## Searching crystals that contain nitrogen for a target formation energy

Which of 10 crystals that contain nitrogen has a formation energy of 0.2383 eV/atom, within 0.0500 eV/atom? The formation energy is calculated with rev-vdW-DF2 in VASP 6.6.1, one candidate at a time.

The following table collects the volume per atom of the candidates from earlier calculations.

| candidate | volume per atom (Å³) |
|---|---|
| AlB5N6 (P-62m) | 9.52 |
| Ge2NF (Pmn2_1) | 14.69 |
| GaIn2N3 (Cmcm) | 13.79 |
| Sn6N (P-31c) | 23.77 |
| AlGa3B2N6 (P3m1) | 9.74 |
| MnPb2N2 (I4/mmm) | 19.10 |
| AgCSN (P2_1/m) | 18.40 |
| YGaBN3 (Cmcm) | 11.45 |
| Ta3Nb3CN5 (P4mm) | 10.90 |
| YAlBN3 (Cmcm) | 11.04 |

To choose among the candidates, we use what earlier results for crystals that contain nitrogen show: a larger volume per atom mostly comes with a higher formation energy.

The first calculation, for AlGa3B2N6, gives a formation energy of -0.1591 eV/atom.

Because this is too low, we try GaIn2N3, which has a larger volume per atom (13.79 Å³), and obtain -0.0055 eV/atom.

Joining the last two results by a straight line, the target falls at a volume per atom of roughly 20.22 Å³. Among those left, MnPb2N2 with 19.10 Å³ is nearest, and its result is 0.5093 eV/atom.

A linear estimate from the last two results places the target near a volume per atom of 16.30 Å³. The closest remaining candidate is Ge2NF, at 14.69 Å³. It gives -0.7085 eV/atom.

A linear estimate through the last two results gives a volume per atom of about 18.12 Å³. Next is AgCSN, with 18.40 Å³, the closest among the remaining candidates. The result is 0.2395 eV/atom.

The search ends with this crystal, after five runs.